Target: a volume per atom of 10.06 Å³, within 0.60 Å³, among 11 crystals of space group P-3m1. Calculations are PBEsol in VASP 6.6.1, one candidate per run. The table below gives the mean atomic mass of each candidate, which I already had.

```
candidate  mean atomic mass (u)
ZnCd2Te3                 112.17
ScTaN                     79.97
MgO                       20.15
Pt                       195.08
AuPdSn2                  135.20
In2Se3                    93.31
RbK2F3                    36.78
Y2CF2                     45.56
CaH2O2                    14.82
Na2HfO3                   45.41
Al3Cu2                    41.61
```

Previous results for crystals of space group P-3m1 link a higher mean atomic mass with a larger volume per atom in most cases, and I choose the next candidate with that in mind.

Candidate 1 is AuPdSn2. Result: 20.90 Å³.

Above target. Next candidate: MgO, mean atomic mass 20.15 u, which is lower. It gives 9.49 Å³.

That matches 10.06 Å³ within tolerance, so I have my crystal.